The search covers 13 films that contain indium and seeks a maximum atomic spin moment of 0.51 μB, within 0.10 μB. Each step is one PBEsol calculation in GPAW.

Table: density of states near the Fermi level for each candidate, from earlier calculations.

| candidate | crystal structure | film | DOS within 0.2 eV of the Fermi level (states/eV per atom) |
|---|---|---|---|
| InCo2Sb(100) | P2_1 | 4.9 Å | 1.149 |
| MnInCu4(10-10) | P6_3mc | 8.4 Å | 0.409 |
| Ti6InPb(0001) | – | 10 Å, In at the surface | 1.312 |
| InFeCo2(110) | Heusler | 6.2 Å | 0.976 |
| Ti9InSn2(0001) | – | 7 Å, Sn at the surface | 1.333 |
| MnInNi2(110) | Heusler | 4.2 Å | 0.701 |
| Hf2Ti9In(0001) | – | 7 Å, Hf at the surface | 1.718 |
| InCoAuBi(010) | Pmn2_1 | 14.2 Å | 0.777 |
| InFe2Sb(100) | P2_1 | 5.0 Å | 0.884 |
| MnAlInCo(110) | – | 8 Å, In at the surface | 0.812 |
| MgMn2InGe2(100) | – | 8 Å, In at the surface | 0.628 |
| InFe4Sn3(10-11) | – | 8 Å, In at the surface | 0.998 |
| Mn2AlInGe2(001) | – | 12 Å, In at the surface | 0.466 |

Since earlier results for films that contain indium mostly pair a higher density of states near the Fermi level with a smaller maximum atomic spin moment, the search is guided by the density of states near the Fermi level. First candidate: MnInNi2(110), with 3.56 μB. Too high, so next a crystal with a higher density of states near the Fermi level: Hf2Ti9In(0001), at 1.718 states/eV per atom. It gives 0.38 μB. The result is below the target. A lower density of states near the Fermi level is needed, so Ti9InSn2(0001) (1.333 states/eV per atom) comes next and gives 0.57 μB. With this result the target 0.51 μB is met, and this crystal is the answer.